**Biaxial strain in the (100) plane and the density of SiGeSnN4 (Pm): locating a target value**

The task is to find the biaxial strain in the (100) plane at which SiGeSnN4 (Pm) has a density of 5.262 g/cm³. A deviation of 0.010 g/cm³ is allowed. Each run is a calculation with PBEsol, done in VASP 6.6.1. Calculations are available only at -4.5, -3, -1.5 and 0 %.

The first run is at 0 %. It gives 5.181 g/cm³. We have a value that is too low. It is known that stretching a crystal usually lowers its density. This points to -1.5 % as the next setting. That run gives 5.269 g/cm³. That is within the tolerance, and no further run is needed.